For ZnCdAsCl (R3m), we search for the pressure that gives a lattice parameter a of 4.1188 Å, with a tolerance of 0.0020 Å. The calculations use PET-OMAD-S in UPET. Calculations are limited to this set: 0, 0.5, 1, 1.5 and 2 GPa.

We start at 0 GPa and get 4.1405 Å.

The result so far is too high. Since pressure usually shortens the lattice parameters, the next run uses 1 GPa, which gives 4.1179 Å.

This is within the tolerance of the target, so the search stops here.

For the record, interpolation between runs gives about 0.960 GPa for exactly 4.1188 Å.